Goal: the share of In replaced by Al that brings the lattice parameter c of GaIn4As5 (Cm) to 17.410 Å, within 0.050 Å. Each run is a calculation with PET-OMAD-S+D3(BJ) in UPET. The calculations can be set up at 0, 37.5, 62.5, 75 and 100 %, and at no other settings.

First run: at 62.5 %, the value is 16.753 Å.

That is too low. With one run it is not yet clear which way to go, so a second run is made at 37.5 %. It gives 16.994 Å.

The last step went the right way but not far enough, so the next run is at 0 %. It gives 17.382 Å.

The target of 17.410 Å is now met within the tolerance, so the search ends after three runs.